## Tuning the density of SiGe (Pmma) through the biaxial strain in the (010) plane

The aim of this part of the work was to locate the biaxial strain in the (010) plane for which the density of SiGe (Pmma) equals 3.990 g/cm³ within a tolerance of 0.008 g/cm³. The calculations were carried out with PET-OMAD-S in UPET. Since runs are possible only at -3, -2, -1 and 0 %, the answer is restricted to these values.

The first calculation, at 0 %, gives 3.937 g/cm³. It is known that stretching a crystal usually lowers its density. As the current result was too low, this pointed to -2 % as the next setting, and the run there gave 4.043 g/cm³. The straight line defined by the last two results crosses the target at approximately -1.0 %, so the next run was made at -1 %, the nearest available setting. It yields 3.992 g/cm³. This is close enough to the target of 3.990 g/cm³ to fall within the tolerance, which ended the search.